Share of B replaced by Al as a control on the density of BN (P-6m2)

We ask at which share of B replaced by Al the density of BN (P-6m2) reaches 2.656 g/cm³, within 0.020 g/cm³, and answer with rVV10 calculations in the unnamed plane-wave code. Runs are available at 0, 16.7, 50, 83.3 and 100 % and at no other setting.

The first run, at 50 %, gives 2.437 g/cm³.

The result is too low. One point does not fix the direction, so we test 100 %, which yields 2.645 g/cm³.

That meets the target of 2.656 g/cm³ within the tolerance, and the search stops after two runs.